# Shear modulus among crystals that contain bismuth

For 13 crystals that contain bismuth, the shear modulus is not yet known. The crystal that reaches 17.11 GPa, within 1.00 GPa, is located by calculating the candidates successively with PET-MAD-S 1.6 in UPET. Previous calculations have established the mean nearest-neighbour distance of all candidates. The values are collected in the table that follows.

```
candidate    structure  mean nearest-neighbour distance (Å)
AlGaBiN           Pmm2                                2.160
AuPdSnBi          P3m1                                2.776
Au3PtSn2Bi2       P3m1                                2.809
ZnSnBi2            R3m                                2.791
V6BiSb3            R3m                                2.669
BaHfBiP            R3m                                2.903
AlInBiP           Pmm2                                2.553
K6BiSb           P-6m2                                3.565
ThBi         CsCl type                                3.415
Ca4InBi           P4mm                                3.244
GaInBiSb          P3m1                                2.770
NaScBi2Sb2        Amm2                                3.118
Ag3Bi2PSe6       P-3m1                                2.831
```

For crystals that contain bismuth, previous results indicate that the shear modulus is mostly lower where the mean nearest-neighbour distance is larger. The choice of the next candidate is based on this trend. The search begins with GaInBiSb. Its shear modulus is calculated to be 22.52 GPa. Being too high, this result points to a crystal with a larger mean nearest-neighbour distance. The choice falls on BaHfBiP (2.903 Å), which yields 36.68 GPa. This runs counter to the guiding tendency: BaHfBiP is further from the target than before. The mean nearest-neighbour distance accounts for the result only in part, and the search continues. A larger mean nearest-neighbour distance is called for, as the last value was too high. For K6BiSb, with a mean nearest-neighbour distance of 3.565 Å, the calculation gives 7.60 GPa. A straight line through the last two results places the target at a mean nearest-neighbour distance of about 3.349 Å. Of the remaining candidates, ThBi comes nearest (3.415 Å), and it gives 13.88 GPa. On a linear estimate from the two most recent results, the target corresponds to a mean nearest-neighbour distance near 3.338 Å. The closest remaining candidate is Ca4InBi, at 3.244 Å. Its result is 16.77 GPa. The target is reached by Ca4InBi, with 16.77 GPa. A total of five runs was needed.